Using MACE-MPA-0 in MACE, we search for the biaxial strain in the (001) plane at which the density of Co5Si3Ge2 (C2/m) lies within 0.01 g/cm³ of 7.90 g/cm³. The setting cannot be varied freely here, because results can be obtained at -1.5, -0.75, 0, +0.75 and +1.5 % and at no other values.

At 0 %, the starting point, the result is 7.79 g/cm³. At this stage the value is too low. It is known that stretching a crystal usually lowers its density, and so the setting -0.75 % should bring the value closer to the target. The run gives 7.84 g/cm³. The straight line through the two latest runs meets the target at about -1.65 %. Taking the nearest available setting, -1.5 %, we find 7.90 g/cm³. That is close enough to 7.90 g/cm³ to meet the tolerance, and the search is therefore finished.

To close the exercise, the table below summarizes each run in the sequence in which it was made.

```
strain (%)  density (g/cm³)
0                      7.79
-0.75                  7.84
-1.5                   7.90
```